**Finding the biaxial strain in the (001) plane that gives Y2ZnRh (P4/mmm) a target volume per atom**

The aim is to find the biaxial strain in the (001) plane at which Y2ZnRh (P4/mmm) has a volume per atom of 21.29 Å³, to within 0.06 Å³. Calculations use MACE-MPA-0 in MACE 0.3.16. The available settings are -3, -1.5, 0, +1.5 and +3 %. No other settings can be run.

The search begins at +3 %, which gives 22.29 Å³. So far the value is too high. We know that stretching a crystal usually gives it more volume. The search therefore moves to +1.5 % and obtains 21.87 Å³. From a straight line through the last two points, the target lies at about −0.6 %. The run at 0 % gives 21.53 Å³. A linear estimate from the last two runs puts the target near −1.1 %. We run at −1.5 %, the closest setting, and get 21.27 Å³. That is close enough to 21.29 Å³. No further runs are needed.